**Dependence of the volume per atom of TiS (NiAs type) on the strain along [1-100] under uniaxial stress**

For TiS (NiAs type), the strain along [1-100] under uniaxial stress is varied until the calculated volume per atom equals 14.76 Å³ within 0.01 Å³. All runs use r2SCAN in the unnamed plane-wave code. Calculations are available only at the settings -3.6, -2.4, -1.2 and 0 %.

The search begins at 0 %, where the result is 14.83 Å³. The value so far is too high. Since stretching a crystal usually gives it more volume, the next run used −1.2 %, which gave 14.76 Å³. This is close enough to the target of 14.76 Å³, and the search stops.